Sought is a crystal among 14 crystals that contain magnesium whose band gap lies within 0.200 eV of 5.276 eV. Calculations use LAK in VASP 6.6.1, one candidate after another. All structures come from an earlier relaxation with PBE, a different method. For all candidates, the mean atomic mass is given below:

| candidate | mean atomic mass (u) |
|---|---|
| MgNi3C (Pm-3m) | 42.5 |
| MgAuSn (half-Heusler) | 113.3 |
| MgHgTeSe (R3m) | 107.9 |
| CaMg4Hf (P-6m2) | 52.6 |
| Ba2MgIrO6 (Fm-3m) | 58.7 |
| MgTa2PbN4 (I-4m2) | 81.2 |
| MgSiO3 (C2/c) | 20.1 |
| Li2MgMn3O8 (R-3m) | 23.6 |
| MgMn6Ga3As3 (P-6m2) | 60.6 |
| Mg2ZrGeO6 (R3) | 30.8 |
| MgAg2 (C2/m) | 80.0 |
| MgSnN2 (P3m1) | 42.8 |
| Mg2SnO4 (Imma) | 33.0 |
| Mg2CdPCl3 (P4/mmm) | 42.6 |

Since earlier results for crystals that contain magnesium mostly pair a higher mean atomic mass with a smaller band gap, this trend directs the search. First comes MgAuSn. Its band gap is 0.000 eV. The result lies below the target, so Mg2ZrGeO6, whose mean atomic mass is lower at 30.8 u, is tried. It gives 4.656 eV. Since the value is too low, the search moves to a lower mean atomic mass. The choice is MgSiO3 (20.1 u), which gives 5.330 eV. Result: MgSiO3 has the sought value, 5.330 eV, found after three runs.